Which of 10 point defects in crystals that contain sulfur has a change in volume per atom of 1.78 %, within 0.10 %? The change in volume per atom is calculated for one candidate at a time with r2SCAN in the unnamed code. Earlier calculations give the distance to the site's neighbours for each candidate. They are listed below.

```
candidate,crystal structure,defect,mean distance to neighbours (Å)
Cd4Te3S,Pmm2,"Br-doped, cell of 32 atoms",2.949
AlAgS2,P3m1,12.5% Te,2.637
Zn3Cd2SeS4,R3m,6.25% As,2.523
CuInS2,I-42d,10% Cd,2.539
NbPbS2,P6_3/mmc,"I-doped, cell of 32 atoms",2.791
SnS2,Fd-3m,"Mo-doped, cell of 48 atoms",2.470
Cu3AsS4,I-42m,"Sb-doped, cell of 32 atoms",2.540
AlAgHg2S4,I-42m,"In-doped, cell of 32 atoms",2.513
GeSnSeS3,C2/m,"As-doped, cell of 24 atoms",2.631
Ga2HgS4,I-4,"Zn-doped, cell of 35 atoms",2.360
```

In point defects in crystals that contain sulfur, distance to the site's neighbours and change in volume per atom mostly rise together, according to earlier results. So a larger distance to the site's neighbours points to a larger change in volume per atom. This guides the choice. The first candidate is Zn-doped Ga2HgS4. Its change in volume per atom comes out at -1.77 %. The result is below the target, so a crystal with a larger distance to the site's neighbours comes next. This is AlAgS2 with 12.5% Te, with 2.637 Å. Its result is 6.21 %. A straight line through the last two results puts the target at a distance to the site's neighbours of about 2.483 Å. Of the candidates left, Mo-doped SnS2 is closest, at 2.470 Å. It gives -0.25 %. A linear estimate from the last two results gives a distance to the site's neighbours of about 2.522 Å. The nearest remaining candidate is Zn3Cd2SeS4 with 6.25% As, with 2.523 Å. Its result is 0.54 %. Joining the last two results with a straight line gives a target distance to the site's neighbours of about 2.606 Å. Next is As-doped GeSnSeS3, the closest left at 2.631 Å. It gives 1.08 %. The search ends without a match. The results so far and the rule behind the search put the wanted distance to the site's neighbours between 2.631 Å and 2.637 Å. No untried candidate falls in that range. The closest result was for As-doped GeSnSeS3, at 1.08 %.